To determine at which strain along [001] under uniaxial stress the band gap of BaTe (rock salt) comes to 1.51 eV (within 0.01 eV), we performed a series of PBE calculations with VASP 6.6.1. Runs can be carried out only at -2.4, -1.2, 0, +1.2 and +2.4 %, with no intermediate settings.

Starting at 0 %, we obtain 1.60 eV. Being too high, this value called for a second run to establish the direction, and at +1.2 % we find 1.61 eV. The last step went in the wrong direction, so the next run was made on the other side, at -2.4 %, giving 1.51 eV. This agrees with the target of 1.51 eV within the tolerance, and the search therefore ends here.